## Which of the point defects in crystals that contain platinum has the desired change in volume per atom

This section searches 11 point defects in crystals that contain platinum for one with a change in volume per atom of 4.65 %, to within 0.20 %. Candidates are calculated one at a time with r2SCAN+D3(BJ) in VASP. Earlier calculations provide the distance to the site's neighbours of each candidate, and the table below summarises them.

| candidate | crystal structure | defect | mean distance to neighbours (Å) |
|---|---|---|---|
| PtSnS4 | P-3m1 | I-doped, cell of 24 atoms | 2.733 |
| PtSeS | P-3m1 | Ga-doped, cell of 24 atoms | 2.510 |
| TiPtTe2Se2 | P-3m1 | Rh-doped, cell of 24 atoms | 2.621 |
| Pt3Te2Se2S2 | P3m1 | N-doped, cell of 36 atoms | 2.218 |
| Pt3TeSe4S | Cm | Br-doped, cell of 27 atoms | 2.705 |
| Pt3SnSe6S2 | P3m1 | 4.17% Cl | 2.561 |
| PtTeS | P-3m1 | Sb-doped, cell of 24 atoms | 2.662 |
| PtPBr | P3m1 | Ge-doped, cell of 27 atoms | 2.524 |
| Pt2Se3S | Pm | 12.5% Sb | 2.654 |
| TiPt3Se7S | Pm | 7.14% Br | 2.655 |
| PdPtTeS | R3m | Sb-doped, cell of 28 atoms | 2.549 |

Earlier results for point defects in crystals that contain platinum indicate that a larger distance to the site's neighbours mostly goes together with a larger change in volume per atom. The choice of candidates was based on this. The first candidate is Ga-doped PtSeS, and its change in volume per atom comes out as -2.21 %. With the result too low, I-doped PtSnS4 is chosen next for its larger distance to the site's neighbours of 2.733 Å. It gives 4.59 %. The search is complete with I-doped PtSnS4, which reaches 4.59 % and so meets the target of 4.65 % after two runs.